### Finding the pressure that gives AlNi (CsCl type) a chosen volume per atom

The volume per atom of AlNi (CsCl type) is to be brought to 11.342 Å³, within 0.030 Å³, by choosing the pressure. LDA calculations in GPAW are used. The possible settings are 0, 2.5, 5 and 10 GPa. Values between them were not calculated.

At 5 GPa, the first result is 11.111 Å³. The last result was too low. In general, pressure lowers the volume per atom. This led to 0 GPa as the next setting, with a result of 11.396 Å³. The runs at 0 GPa and 5 GPa enclose the target. The next run, at 2.5 GPa, gives 11.248 Å³. Between the neighbouring settings 0 GPa and 2.5 GPa, the result crosses the target of 11.342 Å³. Both results remain outside the tolerance. Of the two, 0 GPa comes closest, with 11.396 Å³. By a straight line, the target would be reached at about 0.9 GPa.

Each run described above is listed below. The rows follow the order of the runs.

```
pressure (GPa)	volume per atom (Å³)
5	11.111
0	11.396
2.5	11.248
```